Here I look among 11 crystals of three elements for one with an effective hole mass of 0.698 mₑ within 0.040 mₑ, calculating each candidate in turn with r2SCAN+rVV10 in the unnamed code. Here is the band gap of each candidate as known from earlier calculations.

\begin{tabular}{lrr}
\hline
candidate & structure & band gap (eV) \\
\hline
BaTiO3 & cubic perovskite & 2.19 \\
MoTeSe & P6\_3mc & 0.81 \\
ZnPbSe2 & P3m1 & 0.79 \\
SnSiO3 & P2/c & 2.70 \\
Mo4Te3S5 & Cm & 0.69 \\
Si3SnO8 & P3m1 & 3.85 \\
SiCO4 & Cmmm & 2.79 \\
PbHCl2 & P2\_1/c & 1.04 \\
Lu2Zr2O7 & Fd-3m & 2.74 \\
SiSnS4 & P-4m2 & 1.68 \\
SrPb3O4 & Pm & 2.22 \\
\hline
\end{tabular}

In earlier results for crystals of three elements, the effective hole mass is mostly larger when the band gap is larger. This tells me which candidate to try. For ZnPbSe2, my first candidate, I obtain 0.461 mₑ. The result is below the target. Next I try PbHCl2, whose band gap is larger (1.04 eV), and obtain 1.217 mₑ. A straight line through the last two results puts the target at a band gap of about 0.87 eV. Of the crystals left, MoTeSe comes nearest (0.81 eV), and it gives 1.089 mₑ. I made three runs in total. Taken together with the guiding rule, they narrow the band gap of the wanted crystal to the range between 0.79 eV and 0.81 eV. Among the candidates still untried, none has a band gap there, so I end the search without a result. The closest value was 0.461 mₑ, for ZnPbSe2.